How the biaxial strain in the (0001) plane can be chosen to give NiIBr (R3m) a set band gap

For NiIBr (R3m), we look for the biaxial strain in the (0001) plane that brings the band gap to 0.45 eV, allowing a deviation of 0.01 eV, and we do so by running vdW-DF-C09 calculations in SIESTA 5.4.2. All crystal structures had first been relaxed with rev-vdW-DF2, and the calculations were then carried out on those structures. Here the choice is limited: a run can be performed at 0, +1.5, +3 and +4.5 %, and at no other setting.

The search opens with a run at 0 %, which gives 0.24 eV. A value that is too low at an end of the range tells us which way to go, since settings exist on one side only. The next step is +1.5 %, and this run gives 0.35 eV. By a linear estimate from the last two runs, the target should lie at about +2.9 %. The run at +3 %, the nearest setting available, gives 0.45 eV. That falls within the tolerance, so no further runs are needed, and the search is complete after three runs.